### In search of the right pressure: the minimum direct gap of In3BP4 (P-43m)

At which pressure does the minimum direct gap of In3BP4 (P-43m) reach 1.746 eV, within 0.004 eV? Calculations with HSE06@PBE in GPAW are used to answer this question. The geometries were not optimised in these calculations but taken from an earlier relaxation with PBEsol. Calculations are available only at the following settings: 0, 0.5, 1, 1.5 and 2 GPa.

The search begins at 1 GPa, where the result is 1.736 eV.

Too low, then, though one run cannot tell which way to adjust. A second run at 0 GPa produces 1.677 eV.

The change was in the wrong direction, and the next calculation is placed on the other side, at 1.5 GPa. The result is 1.747 eV.

The result falls within the tolerance, which concludes the search.

If the value is interpolated between runs, 1.746 eV itself corresponds to roughly 1.455 GPa.